To find the biaxial strain in the (11-20) plane at which SiGe3 (P-3m1) attains a mean nearest-neighbour distance of 2.4059 Å, within 0.0030 Å, we performed a series of Tersoff calculations with LAMMPS. Since runs are possible only at -1, 0, +1 and +2 %, the answer is restricted to these values.

At +1 %, the initial run gives 2.4237 Å. It is known that stretching a crystal usually moves its atoms apart. As the current result was too high, this pointed to −1 % as the next setting, and the run there gave 2.3954 Å. A straight line through the last two results reaches the target at about −0.3 %. The nearest available setting is 0 %, which gives 2.4118 Å. The search ended without a suitable setting. The results for the neighbouring settings −1 % and 0 % bracket the target of 2.4059 Å, but neither lies within the tolerance. The closer of the two is 0 %, at 2.4118 Å, and linear interpolation between them places the target at about −0.4 %.